The mean nearest-neighbour distance of NbP (I4_1md) depends on the thickness of a film with (100) faces. We look for the setting that gives 2.4736 Å, within 0.0010 Å. Each run uses PBE in GPAW. Only a fixed set of settings is available: 5, 6.7, 8.4 and 10 Å.

The first run, at 6.7 Å, gives 2.4594 Å. The result lies too low. A single run cannot show the trend. We test 10 Å and get 2.4799 Å. Between 6.7 Å and 10 Å the value crosses the target. At 8.4 Å, inside this range, we find 2.4732 Å. The result is within the tolerance, so no further run is needed.

The table below gives the runs in the sequence they were made.

<table>
<tr><th>thickness (Å)</th><th>mean nearest-neighbour distance (Å)</th></tr>
<tr><td>6.7</td><td>2.4594</td></tr>
<tr><td>10</td><td>2.4799</td></tr>
<tr><td>8.4</td><td>2.4732</td></tr>
</table>